# Selecting from crystals of space group F-43m by density

Which of 11 crystals of space group F-43m has a density of 7.303 g/cm³, within 0.200 g/cm³? We calculate the density for one candidate at a time, with PBE in CP2K.

Each candidate comes with a known mean atomic mass, listed below.

| candidate | mean atomic mass (u) |
|---|---|
| TiTaAlW | 109.91 |
| BaNaHfBiO6 | 64.38 |
| KLaMgMoO6 | 39.43 |
| AlCu2Au | 87.76 |
| BaNaTiBiO6 | 51.32 |
| BaSrHfRuO6 | 60.05 |
| Li2GaPt | 69.67 |
| Li4NiF7 | 18.29 |
| BaNaZrBiO6 | 55.65 |
| InAuPdSn | 134.23 |
| BaFePbBiO6 | 70.53 |

Among crystals of space group F-43m, a higher mean atomic mass mostly goes with a higher density, as earlier results show. This guides our next pick.

1. BaNaTiBiO6 goes first. It gives 6.084 g/cm³.
2. Too low. BaNaHfBiO6 has a higher mean atomic mass, 64.38 u. Its result is 7.219 g/cm³.

This crystal meets the target. No further calculation is needed.